## Memo: biaxial strain in the (001) plane needed to reach a target mean nearest-neighbour distance for Mn3WAs2P2 (Pm)

Question: at which biaxial strain in the (001) plane does the mean nearest-neighbour distance of Mn3WAs2P2 (Pm) reach 2.3455 Å, within 0.0009 Å? Calculations with PBEsol in the unnamed plane-wave code are used to answer it. Runs are available only at 0, +1.2, +2.4 and +3.6 %.

Starting at 0 % yields 2.3385 Å.
The value so far is too low. Since stretching a crystal usually moves its atoms apart, the next run moves to +1.2 %, which gives 2.3453 Å.
This lies within tolerance of the target of 2.3455 Å, and the search ends after two runs.